Our task is to find the share of Si replaced by C at which Si (I4/mmm) has a lattice parameter c of 2.51 Å, within 0.07 Å. We shall do this by running LDA calculations in SIESTA. Runs are possible at 0, 25, 50, 75 and 100 %, and at no other settings in between or beyond these.

We begin at 0 %, which gives 3.83 Å. Our first run sat at one end of the range of settings, and the value it gave was too high. The only way forward is towards the other end, so we try 25 % next and obtain 3.25 Å. The last two runs define a straight line, which crosses the target near 57 %. The closest setting on offer is 50 %. It gives 3.06 Å. That step was in the right direction but fell short, so we continue to 100 %, which gives 2.51 Å. This is within the tolerance, so the search ends here.

Here, in order, is the full list of runs that we have just worked through.

```
share replaced (%)  c (Å)
0                    3.83
25                   3.25
50                   3.06
100                  2.51
```